We search for the pressure that brings the band gap of NaIn2AgS4 (C2/m) to 1.042 eV, within 0.008 eV, using PW91 calculations in FLEUR MaX-R8.1. Structural relaxation preceded these calculations and was done with PBEsol. Runs can be made at 0, 1, 2 and 3 GPa and at no other settings.

Starting at 0 GPa, the result is 0.935 eV. With the value of the first run too low at the extreme setting, the search can proceed in one direction only. It continues with 2 GPa, giving 1.044 eV. This lies within the tolerance, and the search is complete.